GeTe (single layer): search over share of Te replaced by S for a target lattice parameter a

Using LDA in CP2K, I vary the share of Te replaced by S until the lattice parameter a of GeTe (single layer) is 3.915 Å to within 0.030 Å. I can only run the calculations at 0, 16.7, 50, 83.3 and 100 %.

At 0 % the result is 4.159 Å.

My starting point was already at the end of the range, and the result there was too high. That leaves only one direction to go, so the next run was 16.7 %, which gave 4.089 Å.

Drawing a straight line through the last two points puts the target near 58 %. At 50 %, the nearest available, the result is 3.925 Å.

Close enough to 3.915 Å. Search done.